Which of 12 crystals that contain sulfur has a volume per atom of 24.2 Å³, within 0.5 Å³? The volume per atom is calculated with LDA in CP2K 2026.2, one candidate at a time.

The mean atomic mass of each candidate is known beforehand. The values are:

| candidate | structure | mean atomic mass (u) |
|---|---|---|
| Hg6Te2Se3S | P3m1 | 144 |
| Cd4TeSeS2 | Pmm2 | 90 |
| CsKS | half-Heusler | 68 |
| Cd2SeS | P3m1 | 84 |
| Hg4Pb4SeS7 | Cm | 121 |
| ZrSO | P4/nmm | 46 |
| Cd4TeSeS2 | Amm2 | 90 |
| Sn2Pb2TeSe2S | Pmmm | 121 |
| Cu3AsS4 | P-43m | 49 |
| Mg2SeS | P3m1 | 40 |
| ZnS | P6_3mc | 49 |
| SnPb4Te2S3 | I4mm | 130 |

The choice is guided by a trend seen in earlier results for crystals that contain sulfur: where the mean atomic mass is higher, the volume per atom is mostly larger. The search begins with SnPb4Te2S3, and the result is 27.5 Å³. This is too high, so a crystal with a lower mean atomic mass is taken next: Hg4Pb4SeS7, with 121 u. It gives 27.6 Å³. The rule of thumb fails for Hg4Pb4SeS7, whose result moved away from the target. The mean atomic mass is a guide, not a complete description, and further candidates are needed. A candidate with a lower mean atomic mass should bring the value down. The next one is Cd4TeSeS2 (Pmm2), whose mean atomic mass is 90 u, and it gives 27.3 Å³. A candidate with a lower mean atomic mass should bring the value down. The next one is CsKS, whose mean atomic mass is 68 u, and it gives 36.8 Å³. The result for CsKS does not follow the rule of thumb, since it is further from the target. The mean atomic mass is only part of the picture, and the search goes on. Since the value exceeds the target, we turn to a crystal with a lower mean atomic mass, Mg2SeS (40 u). Its result is 24.1 Å³. This crystal is the one sought, and the search ends.